The target is a band gap of 4.690 eV, within 0.070 eV. There are 10 crystals that contain silicon to choose from. Candidates are calculated one by one, using PBE+D3 in PySCF. These calculations used fixed structures. They had been relaxed earlier with PBE.

For each candidate, the mean atomic mass is known in advance. It is shown below.

| candidate | structure | mean atomic mass (u) |
|---|---|---|
| K2Si2Pb2O7 | P-3 | 50.8 |
| SiS2 | I-42d | 30.7 |
| Si5GeN8 | R-3m | 23.2 |
| Si3SnO8 | Immm | 27.6 |
| Ge2SiN4 | spinel | 32.8 |
| GeSiC2 | P-4m2 | 31.2 |
| Si3N4 | P31c | 20.0 |
| Si3N4 | Fd-3m | 20.0 |
| Si2GeN4 | Imma | 26.4 |
| SiSe2 | I-42d | 62.0 |

The choice is guided by earlier results. In crystals that contain silicon, the mean atomic mass and the band gap mostly move in opposite directions. A higher mean atomic mass points to a smaller band gap.

The first candidate is Ge2SiN4. Its band gap comes out at 1.614 eV.

The value falls short. So the search moves to a lower mean atomic mass. Next is Si3N4 (P31c), with 20.0 u. It yields 4.717 eV.

This crystal meets the target of 4.690 eV. The search is complete.